Search for a target maximum zone-centre phonon frequency without LO shift among crystals that contain lanthanum

Among 14 crystals that contain lanthanum, a crystal with a maximum zone-centre phonon frequency without LO shift of 116 cm⁻¹, within 20 cm⁻¹, was sought by calculating the maximum zone-centre phonon frequency without LO shift of one candidate after another with MACE-MPA-0 in MACE.

Earlier calculations give the volume per atom for each candidate, as shown below.

| candidate | structure | volume per atom (Å³) |
|---|---|---|
| La2TiInO6 | P4/mmm | 13.40 |
| La2SnPbO6 | P4/mmm | 15.64 |
| LaLuSc2O6 | P-3m1 | 14.19 |
| La2YAl3O9 | Cmmm | 10.83 |
| LaInRh2Sn | I4mm | 22.92 |
| La2TiGeO7 | Cmc2_1 | 12.91 |
| LaFeSi | P4/nmm | 19.54 |
| CsLaHf2O6 | P4/mmm | 14.49 |
| KLaZr2O6 | P4/mmm | 14.55 |
| La4InTe3 | I4/mmm | 34.48 |
| LaTiSi | I4_1md | 23.95 |
| La2Ga8Co | P4/mmm | 20.17 |
| LaSc6AlN8 | Pmm2 | 12.10 |
| LaTiTeO2 | P4/mmm | 18.98 |

For crystals that contain lanthanum, earlier calculations indicate that the maximum zone-centre phonon frequency without LO shift is mostly lower where the volume per atom is larger. The search made use of this.

For La2TiInO6, the first crystal calculated, the maximum zone-centre phonon frequency without LO shift is 780 cm⁻¹.

As the value is above the target, LaTiSi is chosen next for its larger volume per atom of 23.95 Å³, and it gives 298 cm⁻¹.

This is too high, so a crystal with a larger volume per atom is taken next: La4InTe3, with a volume per atom of 34.48 Å³. It gives 124 cm⁻¹.

Its result meets the target of 116 cm⁻¹ within the tolerance, which identifies it as the crystal sought.